## Looking through crystals of three elements for a set value of band gap

Which of these 12 crystals of three elements reaches a band gap of 3.7 eV, within 0.2 eV? We find out by running HSE03 in VASP on one candidate after another. For the structures, we relied on a prior relaxation with PBEsol. The table below gives the mean atomic mass of each candidate, which is known beforehand.

```
candidate  structure  mean atomic mass (u)
GaIn2As3       P-3m1                  87.4
ZnHgSe2         P3m1                 106.0
YAl3O6           R-3                  26.6
Rb2SnCl6       Fm-3m                  55.8
Pb2SeS          Imma                 131.4
GaIn2N3        P-3m1                  56.9
GaInSb2         P3m1                 107.0
HfGeO4        P4/nbm                  52.5
CuScO2      P6_3/mmc                  35.1
Ga2BP3          P3m1                  40.5
Zn3Cd2Te5        R3m                 105.9
SnPb6S7          R-3                 113.3
```

We can use a trend from earlier results. For crystals of three elements, the band gap is mostly smaller where the mean atomic mass is higher. We begin with ZnHgSe2, which gives 0.6 eV. Below the target, so we choose Rb2SnCl6, whose mean atomic mass of 55.8 u is lower, and obtain 3.6 eV. That matches 3.7 eV within the tolerance, so this crystal is our answer.